The question addressed here is the biaxial strain in the (111) plane needed for the maximum zone-centre phonon frequency without LO shift of CuPd (CsCl type) to reach 242 cm⁻¹ within 1 cm⁻¹. It is answered by LDA calculations run in VASP 6.6.1. Calculations are available only at -1.5, -1, -0.5 and 0 %.

The first run, at -1.5 %, gives 249 cm⁻¹. A value that is too high at the extreme setting of the range leaves only one direction open. The search continued with -0.5 % and obtained 236 cm⁻¹. From a linear estimate through the last two points, the target lies at about -0.96 %. The next run therefore uses -1 % and gives 242 cm⁻¹. This lies within the tolerance, and the search ends after three runs.